For HfB2 (P6/mmm), we seek the strain along [0001] under uniaxial stress that yields a uniaxial stress of 4.48 GPa to within 0.60 GPa, by means of PBEsol calculations in VASP. The search is restricted to the discrete settings -1.6, -0.8, +0.8 and +1.6 %.

A first run is performed at -0.8 % and gives -3.50 GPa. The result to date is too low. It is established that more stretching needs more tensile stress, so the search continues with +1.6 %, for which a value of 6.45 GPa is obtained. From a linear estimate through the last two points, the target should lie at roughly +1.12 %. At +0.8 %, the closest available setting, we obtain 3.23 GPa. The search terminates without success. The settings +0.8 % and +1.6 %, which are neighbours in the available range, bracket 4.48 GPa without either meeting the tolerance. Of these, +0.8 % comes closest, with 3.23 GPa, and linear interpolation suggests approximately +1.11 %.

A chronological summary of all runs discussed above is provided in the table that follows.

| strain (%) | uniaxial stress (GPa) |
|---|---|
| -0.8 | -3.50 |
| 1.6 | 6.45 |
| 0.8 | 3.23 |